This search looks among 11 crystals that contain yttrium for a band gap of 1.824 eV, within 0.200 eV, calculating one candidate at a time with PW91 in GPAW 26.7.0. Before these calculations, all structures were relaxed with PBEsol. The mean atomic mass of each candidate is already known and is listed below.

| candidate | mean atomic mass (u) |
|---|---|
| YSc2In3N6 (Cm) | 51 |
| Y2AsPO8 (I-4m2) | 34 |
| Y2AsPSe8 (I-4m2) | 76 |
| Y3AlCdS7 (P6_3) | 53 |
| Y2AlSi2 (Immm) | 52 |
| Y2Si2O7 (C2/m) | 31 |
| YNbO4 (P-4m2) | 41 |
| YScTa2Ga4As4 (C222) | 90 |
| Y5GaN6 (P-6m2) | 50 |
| YSn3 (Cu3Au type) | 111 |
| YP (rock salt) | 60 |

The choice is guided by earlier results for crystals that contain yttrium: those with a higher mean atomic mass mostly have a smaller band gap. The first candidate is Y5GaN6, with a band gap of 1.010 eV. Too low. Next comes Y2AsPO8, whose mean atomic mass is lower at 34 u, and it gives 4.345 eV. Since the result is too high, YNbO4 is chosen for its higher mean atomic mass (41 u). It gives 1.702 eV. Here the result falls within the tolerance, identifying this crystal as the one looked for.